The target is a density of 2.798 g/cm³ for Si3C (P-4m2), with a tolerance of 0.009 g/cm³. The setting to be varied is the pressure. All runs use PBE in GPAW 26.7.0. Runs are possible at 0, 3, 6 and 9 GPa, and at no other setting.

At 9 GPa, the starting point, the value is 2.854 g/cm³. The current value is too high. We recall that pressure raises the density. This points to 3 GPa as the next setting, and the calculation gives 2.740 g/cm³.

A straight line through the two latest results suggests about 6.1 GPa. Since 6 GPa is the nearest setting, we run there. It gives 2.799 g/cm³. This lies within the tolerance of the target, so the search ends.

The table below lists all runs described above, in the order in which they were made.

| pressure (GPa) | density (g/cm³) |
|---|---|
| 9 | 2.854 |
| 3 | 2.740 |
| 6 | 2.799 |